**Searching crystals of space group Cmcm for a target formation energy**

We seek, among 8 crystals of space group Cmcm, a crystal whose formation energy equals -0.5992 eV/atom to within 0.0300 eV/atom. Each candidate is computed in turn with PBE in Quantum ESPRESSO. The mean atomic mass of each candidate is already known and listed below.

| candidate | mean atomic mass (u) |
|---|---|
| KLaCrO4 | 42.0 |
| KZrCuS3 | 48.3 |
| CsAu2I3 | 151.3 |
| CsAu2Br3 | 127.8 |
| CsAu2Cl3 | 105.5 |
| LaMnSi2 | 62.5 |
| Ba4BiSb | 146.7 |
| CaCuSO | 37.9 |

Within crystals of space group Cmcm, previous results link a higher mean atomic mass mostly to a higher formation energy. The next candidate is chosen with this in mind. The first candidate, KLaCrO4, gives a formation energy of -2.3628 eV/atom. Since the value is too low, CsAu2I3 is tried next, having a higher mean atomic mass of 151.3 u. It yields -0.6097 eV/atom. Matching the target of -0.5992 eV/atom, this crystal is the one sought, found after two runs.